The search concerns which of 13 crystals that contain nitrogen has a Young's modulus of 294.92 GPa to within 10.00 GPa. Candidates are evaluated one by one using PBEsol in the unnamed plane-wave code.

The following table lists the candidates together with their formation energy, taken from earlier calculations.

```
candidate       structure  formation energy (eV/atom)
YAl6GaIn4N12           P1                      −0.836
Ti2TaWN2             P4mm                      −0.647
HfN             NiAs type                      −1.852
Y3MgN               Pm-3m                      −0.786
YNbN2            P6_3/mmc                      −1.632
Y2Sc4AlGaN8          Cmmm                      −1.539
AlN           zinc blende                      −1.450
ZrTiNbN3             Imm2                      −1.656
TiTa2N3              Amm2                      −1.400
Ta2WCN2                Pm                      −0.759
SiGe5N8               I-4                      −0.276
Zn2InN               R-3m                       0.173
Sr2SiGeN4             I-4                      −0.961
```

For crystals that contain nitrogen, it is known from earlier results that the Young's modulus is mostly lower where the formation energy is higher. This relation is applied when candidates are chosen.

HfN is calculated first and gives 440.69 GPa. The value exceeds the target, so a candidate with a higher formation energy is chosen. For TiTa2N3 (−1.400 eV/atom), 537.47 GPa is obtained. The value obtained for TiTa2N3 does not follow the expected trend, suggesting that factors other than formation energy play a role. Further candidates are calculated. A higher formation energy is sought next because the value is too high, and SiGe5N8, with a formation energy of −0.276 eV/atom, gives 271.81 GPa. As the result is too low, Ti2TaWN2 is calculated next, its formation energy of −0.647 eV/atom being lower. It yields 290.95 GPa. The target of 294.92 GPa is thus met by this crystal, and no further candidates were examined.